### Pressure as a control on the maximum zone-centre phonon frequency without LO shift of CaH2 (fluorite)

This exercise finds the pressure giving CaH2 (fluorite) a maximum zone-centre phonon frequency without LO shift of 970.43 cm⁻¹, within 4.00 cm⁻¹. All runs are PBEsol calculations in GPAW. The calculations can be set up for the following settings and no others: 0, 1.5, 3 and 4.5 GPa.

The first run, at 0 GPa, gives 941.52 cm⁻¹. The first result, taken at an end of the range, was too low. This leaves only one direction open. Running with 1.5 GPa gives 968.08 cm⁻¹. The result lies within the tolerance, and the target of 970.43 cm⁻¹ is met after two runs.